# Finding the share of O replaced by N that gives SrZrO3 (cubic perovskite) a chosen lattice parameter a

To find the share of O replaced by N for which the lattice parameter a of SrZrO3 (cubic perovskite) is 4.181 Å (within 0.001 Å), I ran a series of PBE calculations in VASP. Only 0, 4.17, 8.33 and 16.67 % can be used as settings.

Starting at 16.67 %, I obtain 4.204 Å. First run: an extreme setting, and the value is too high. There is nothing further out in that direction, so the search moves the other way. 8.33 % gives 4.188 Å. A linear estimate from the last two points gives about 4.7 %, so I chose the nearest available setting, 4.17 %. This yields 4.181 Å. This falls within the tolerance, which ends the search after three runs.